# Selecting among crystals that contain boron by formation energy

The aim here is to find which of 14 crystals that contain boron has a formation energy of −0.2752 eV/atom within 0.0300 eV/atom, calculating the formation energy with PBE in Quantum ESPRESSO for one candidate at a time.

The mean atomic mass, already known for each candidate, is listed in the following table.

| candidate | structure | mean atomic mass (u) |
|---|---|---|
| AlGa2B2P5 | R3m | 34.3 |
| InBP2 | P-4m2 | 46.9 |
| Ga4B3P7 | Cm | 37.7 |
| Zr3VB4 | Pm | 46.0 |
| InBAsP | Pmm2 | 57.9 |
| B2SbAs | R3m | 54.6 |
| ScBN2 | R3m | 20.9 |
| CoNiB2 | I-4m2 | 34.8 |
| Na4B2O5 | C2/c | 17.6 |
| CoPtB2 | Pmn2_1 | 68.9 |
| In2B2SbN3 | Cm | 51.9 |
| In3BN4 | Pm | 51.4 |
| AlGaBAs3 | P3m1 | 55.4 |
| NbReB | Fmmm | 96.6 |

Since earlier results for crystals that contain boron mostly pair a higher mean atomic mass with a higher formation energy, candidates were chosen with this in mind.

The search begins with In3BN4, which gives a formation energy of 0.1275 eV/atom.

Being too high, the result leads to Ga4B3P7, a candidate with a lower mean atomic mass of 37.7 u. Its calculation gives −0.2544 eV/atom.

Ga4B3P7 meets the target with −0.2544 eV/atom, close to −0.2752 eV/atom, after two runs in all.